## Tuning the lattice parameter c of AlN (wurtzite) by varying the share of N replaced by P

Using PET-OMat-S in UPET, we searched for the share of N replaced by P at which AlN (wurtzite) has a lattice parameter c of 6.22 Å, within 0.05 Å. Only 0, 33.3, 66.7, 83.3 and 100 % are available as settings for the runs.

We started at 0 %. This gives 5.01 Å. The result of the first run was too low. That run used a setting at the end of the range, so only one side was left to search. With 33.3 %, the value was 5.37 Å. The value moved toward the target but did not reach it. The next run, at 66.7 %, gives 5.85 Å.

A straight line through the last two runs points to about 92 %. The run at 100 %, the nearest setting, gives 6.37 Å. A straight line through the last two runs reaches the target at about 90 %. The nearest available setting is 83.3 %, which gives 6.13 Å. The target of 6.22 Å lies between the results for 83.3 % and 100 %. These settings are neighbours. Neither result is within the tolerance, so the search ends without a match. The closest result, 6.13 Å, came from 83.3 %. Interpolating linearly between the two gives about 90 %.